The question is which of 10 crystals of space group P-3m1 that contain nitrogen reaches a Young's modulus of 228.32 GPa to within 9.00 GPa. Candidates are calculated one after another with MACE-MPA-0 in MACE 0.3.16.

The volume per atom of each candidate is known from earlier calculations and is listed below.

```
candidate  volume per atom (Å³)
Ti2CrN3                   9.100
LaSc2N3                  13.579
ZrHf5C2N4                12.087
LaY2N3                   16.029
HfW2MoN4                 10.550
LuSc2N3                  12.147
Li6I3N                   20.386
TaAlN2                    9.780
HfMo2N3                  10.788
HfTa2N3                  11.157
```

Within crystals of space group P-3m1 that contain nitrogen, the volume per atom and the Young's modulus have so far tended to move in opposite directions, those with a larger volume per atom mostly having a lower Young's modulus. This informs the selection.

1. The search starts with Li6I3N, which gives 42.49 GPa.
2. The result falls short of the target. The next candidate therefore has a smaller volume per atom: LaY2N3 (16.029 Å³), which gives 229.50 GPa.

This crystal is therefore the one sought, and no further candidates are examined.